Out of 8 crystals of space group Fm-3m, one with a volume per atom of 12.9 Å³ is wanted, within 0.6 Å³. The volume per atom of each candidate is calculated separately, with LDA in GPAW. Each candidate's mean atomic mass is already available and is shown in the table below.

\begin{tabular}{lr}
\hline
candidate & mean atomic mass (u) \\
\hline
ZrTiGe2O6 & 38 \\
CsTlCl3 & 89 \\
Ba2ZrTiO6 & 51 \\
Sr2NbAlO6 & 39 \\
Cu3Sb & 78 \\
Al7Ag & 37 \\
Cs2AgSbCl6 & 71 \\
Ba2ZrHfO6 & 64 \\
\hline
\end{tabular}

Earlier results for crystals of space group Fm-3m show that those with a higher mean atomic mass mostly have a larger volume per atom. This guides the choice of candidates.

The first candidate is Ba2ZrHfO6, and its volume per atom comes out at 14.1 Å³. The result is above the target. We therefore move to a crystal with a lower mean atomic mass, namely Sr2NbAlO6 (39 u), which gives 11.4 Å³. From the last two results, a straight line reaches the target at a mean atomic mass of roughly 53 u. The remaining candidate closest to this is Ba2ZrTiO6, at 51 u, and it gives 13.2 Å³. The result lies within the tolerance, which makes this the crystal the search set out to find.